## A screen of crystals of space group I4_1/amd by c-axis phonon-limited resistivity at 300 K

The aim is to find, among 11 crystals of space group I4_1/amd, a crystal with a c-axis phonon-limited resistivity at 300 K of 6.58 μΩ cm within 1.00 μΩ cm. Candidates are calculated one after another with PBEsol in the unnamed plane-wave code.

The Drude plasma energy of each candidate is known from earlier calculations and is listed below.

| candidate | Drude plasma energy (eV) |
|---|---|
| CuPt | 4.43 |
| CaSi2 | 4.03 |
| Sc2O | 2.97 |
| LaGa2 | 3.77 |
| Si | 10.71 |
| MoB2 | 7.16 |
| LaSi2 | 5.29 |
| TiAl | 2.79 |
| NbB2 | 8.16 |
| LaGe2 | 4.43 |
| NbAl | 4.25 |

Within crystals of space group I4_1/amd, those with a higher Drude plasma energy have mostly shown a lower c-axis phonon-limited resistivity at 300 K in earlier results, and this guides the search. The search begins with NbB2. Its c-axis phonon-limited resistivity at 300 K is 8.86 μΩ cm. Too high. A higher Drude plasma energy should help, so Si (10.71 eV) comes next and yields 6.95 μΩ cm. This crystal meets the target within the tolerance, which ends the search after two runs.